**Finding the biaxial strain in the (10-10) plane that gives GaN (wurtzite) a chosen band gap**

Our task is to find the biaxial strain in the (10-10) plane for which the band gap of GaN (wurtzite) comes to 2.81 eV, allowing a deviation of 0.02 eV. The calculations are done with mBJ in VASP 6.6.1. The structures themselves come from an earlier relaxation with r2SCAN, not from the method used for the properties. Only a fixed set of settings is available for the runs, namely 0, +1, +2 and +3 %.

The first run, at 0 %, gives 3.12 eV. We started at the edge of the range of settings. That result was too high, which left only the settings on one side as candidates. Of these, +1 % came next, with a result of 2.97 eV.

A straight line through the last two runs reaches the target at about +2.1 %. The nearest available setting is +2 %, which gives 2.80 eV. This result meets the target within the tolerance, so we stopped the search at this point.